We determine the biaxial strain in the (0001) plane at which the mean nearest-neighbour distance of BeSe (wurtzite) reaches 2.1806 Å to within 0.0030 Å, using GFN1-xTB calculations performed with tblite. Runs could be performed exclusively at -3, -1.5, 0, +1.5 and +3 %, and no intermediate settings were considered.

A first calculation is made at -1.5 %, giving 2.2040 Å. The value obtained so far is too high. Since stretching a crystal usually moves its atoms apart, the next run used -3 %, which gave 2.1817 Å. With this result inside the tolerance, the search is complete after two runs in total.